Our task is to find the biaxial strain in the (001) plane at which Ca2Cu6P5 (I4/mmm) has a mean nearest-neighbour distance of 2.4355 Å, within 0.0010 Å. Calculations with PBE, run in Quantum ESPRESSO, will answer it. The choice is restricted to -2, -1, 0, +1 and +2 %, since these are the only settings at which a run can be made.

Our first calculation is made at 0 %. It gives 2.4479 Å. So far the value is too high. Physics gives a clear hint here: stretching a crystal usually moves its atoms apart. Following that hint, we move to -2 % and obtain 2.4349 Å. The run at -2 %, with 2.4349 Å, meets the target, and we stop after two runs.